**A search over the strain along [001] under uniaxial stress for the volume per atom of Fe3C (Pnma)**

Using PBE as run in VASP, calculations are performed for Fe3C (Pnma) at several values of the strain along [001] under uniaxial stress until its volume per atom lies within 0.01 Å³ of 9.40 Å³. It should be kept in mind that the runs are restricted to the settings -2, -1, 0, +1 and +2 %.

The search begins at 0 %, where the result is 9.47 Å³. Stretching a crystal usually gives it more volume, as is known from physics. With the current value too high, this fixes the side on which the next setting lies, and −2 % was therefore run. Its result was 9.40 Å³. The value now agrees with the target of 9.40 Å³ within the tolerance, and the search is complete after two runs.